**Density of KIn9CoNi (P-6m2) as a function of biaxial strain in the (10-10) plane**

The aim was to find the biaxial strain in the (10-10) plane for which the density of KIn9CoNi (P-6m2) equals 7.03 g/cm³ within 0.02 g/cm³. All runs used PBEsol in Quantum ESPRESSO 7.5. Calculations are available only at the following settings: -2.4, -1.2, 0, +1.2 and +2.4 %.

The first setting, 0 %, gives a value of 7.15 g/cm³. Because stretching a crystal usually lowers its density, a value that is too high indicates on which side the target lies. The next run was therefore made at +1.2 % and yielded 7.04 g/cm³. This agrees with the target of 7.03 g/cm³ within the tolerance, and the search ends after two runs.